For HfTi3O8 (C2/m) I looked for the biaxial strain in the (100) plane that gives a density of 5.63 g/cm³, accepting a deviation of up to 0.01 g/cm³. The calculations were done with PBEsol in GPAW 26.7.0. For this check, calculations are possible at 0, +1, +2 and +3 % only, and I cannot add intermediate settings.

The first run, at +1 %, gives 5.67 g/cm³. Status: the value is too high. From physics, stretching a crystal usually lowers its density. I therefore ran +3 % next, which returned 5.59 g/cm³.

A straight line through the last two runs reaches the target at about +2.0 %. The nearest available setting is +2 %, which gives 5.63 g/cm³. That meets the target within tolerance. I ended the search after three runs.